We looked for a crystal among 14 crystals that contain titanium whose mean nearest-neighbour distance is 2.1651 Å, within 0.0300 Å, calculating one candidate at a time using r2SCAN in the unnamed plane-wave code.

The mean atomic mass of every candidate is already known and is listed below.

```
candidate           mean atomic mass (u)
Ti2SiSnO8 (I-4m2)                     31
TiMo2N3 (P-3m1)                       47
Ti3Ta3Si2C4 (P3m1)                    66
TiWO4 (Cm)                            49
HfTi2GeO8 (Pmm2)                      40
TiAl2Ag (P3m1)                        52
MgTiN2 (P3m1)                         25
HfTi3N4 (Pmmm)                        47
TiTaAlRh (P4mm)                       90
HfTiPb2O6 (P4mm)                      74
TiTa3Si2 (Fmm2)                      108
ZrTiC (R3m)                           50
Ti3TaGe2 (I4mm)                       78
ZrTiSi (Cmcm)                         56
```

Earlier results for crystals that contain titanium show that those with a higher mean atomic mass mostly have a larger mean nearest-neighbour distance. This guides the choice of the next candidate.

A first calculation for HfTi3N4 yields a mean nearest-neighbour distance of 2.1284 Å. Since the value is too low, the next candidate should have a higher mean atomic mass. That is TiWO4, at 49 u, and it yields 1.8866 Å. Here TiWO4 moved the result away from the target, against expectation from the rule of thumb. The mean atomic mass alone does not settle it, and we go on. Since the value is too low, the next candidate should have a higher mean atomic mass. That is Ti3Ta3Si2C4, at 66 u, and it yields 2.2377 Å. The last two results, joined by a straight line, suggest a mean atomic mass of about 62 u. The nearest candidate still available is ZrTiSi at 56 u. It gives 2.6416 Å. The result for ZrTiSi moved away from the target, against the rule of thumb, so the mean atomic mass is not all that matters. The search continues. Since the value is too high, the next candidate should have a lower mean atomic mass. That is ZrTiC, at 50 u, and it yields 2.1823 Å. This crystal meets the target of 2.1651 Å and is the one we wanted. The search took five runs.